Selection of crystals that contain tantalum by density

The question was which of 12 crystals that contain tantalum had a density of 12.927 g/cm³, within 0.300 g/cm³. It was answered by PW91 calculations in SIESTA, one candidate after another.

Each candidate's mean atomic mass was known beforehand, as listed here.

```
candidate	structure	mean atomic mass (u)
ZrTaC2	Imma	74
NaLiTaNbO6	R3	40
Ta2F	Fmmm	127
Ta2I	C2/m	163
LiTaO3	R-3c	47
Sr2TaAlO6	P4/mmm	48
LaTaPb2O6	R-3	83
TiTaCN	R3m	64
Zr5TaC4	P3m1	69
TaMoN2	P-6	76
TaPF	Cmmm	77
Ta3Au	Fm-3m	185
```

In earlier results for crystals that contain tantalum, those with a higher mean atomic mass mostly also had a higher density, and this trend guided the search. First, Ta3Au was calculated, giving 17.095 g/cm³. This was too high, so a crystal with a lower mean atomic mass came next: Ta2F, with a mean atomic mass of 127 u. It gave 12.973 g/cm³. This crystal met the target of 12.927 g/cm³ and was therefore the one sought.